Tuning the mean nearest-neighbour distance of AlGa3In2Sb6 (Pmm2) through the biaxial strain in the (100) plane

To find the biaxial strain in the (100) plane at which AlGa3In2Sb6 (Pmm2) has a mean nearest-neighbour distance of 2.6726 Å, within 0.0030 Å, a series of PET-MAD-S 1.6 calculations was run in UPET 0.3.1. Runs can be performed at -2.4, -1.2, 0, +1.2 and +2.4 %, and at no settings in between.

The search begins at 0 %, with a result of 2.6916 Å. At this point the result is too high. It is known that stretching a crystal usually moves its atoms apart. This points the search toward -2.4 %, where the value is 2.6539 Å. According to a straight line through the previous two runs, the target lies at about -1.2 %. At -1.2 %, the setting closest to this, the calculation gives 2.6733 Å. That value is close enough to the target of 2.6726 Å, and no further runs are needed.